The target is a density of states near the Fermi level of 0.28 states/eV per atom, within 0.02 states/eV per atom. There are 8 crystals that contain barium to choose from. Candidates are calculated one by one, using rev-vdW-DF2 in CP2K. The crystal structures were relaxed beforehand with r2SCAN. The table lists the mean atomic mass of each candidate. These values are already known.

```
candidate          mean atomic mass (u)
BaIn2AuGe (I4mm)                 127.31
BaMgSi (P4/nmm)                   63.24
BaRh2P2 (I4/mmm)                  81.02
BaRh2Bi2 (I4/mmm)                152.22
BaRh2As2 (I4/mmm)                 98.60
BaRh2Sb2 (I4/mmm)                117.33
BaAu5 (P6/mmm)                   187.03
BaAuSi2Ge (I4mm)                  92.62
```

Earlier results cover crystals that contain barium. In them, the density of states near the Fermi level is mostly higher where the mean atomic mass is higher. This helps decide which candidate to try.

The first candidate is BaRh2Sb2. Its density of states near the Fermi level comes out at 0.85 states/eV per atom.

This lies above the target. A lower mean atomic mass should help. BaMgSi is taken next, with a mean atomic mass of 63.24 u. The result is 0.13 states/eV per atom.

The last two results define a straight line. That line meets the target at a mean atomic mass near 74.51 u. So BaRh2P2 is next, at 81.02 u. It yields 0.69 states/eV per atom.

The search ends here without a match. The results so far and the guiding rule place the wanted mean atomic mass between 63.24 u and 81.02 u. No untried candidate falls in that range. The closest result came from BaMgSi, with 0.13 states/eV per atom.